For BPO4 (I-4), we look for the biaxial strain in the (001) plane giving a density of 2.72 g/cm³, accepting results within 0.01 g/cm³. The calculations use r2SCAN in VASP 6.6.1. Calculations can be carried out only at 0, +0.75, +1.5 and +2.25 %, so any answer is restricted to these settings.

Starting at 0 % gives a value of 2.78 g/cm³. At this point the result is too high. It is known that stretching a crystal usually lowers its density, so the search moves to +0.75 %, obtaining 2.75 g/cm³. The last two runs, joined by a straight line, point to about +1.50 %. Running at the nearest available setting, +1.5 %, gives 2.72 g/cm³. This meets the target of 2.72 g/cm³ within the tolerance, which concludes the search.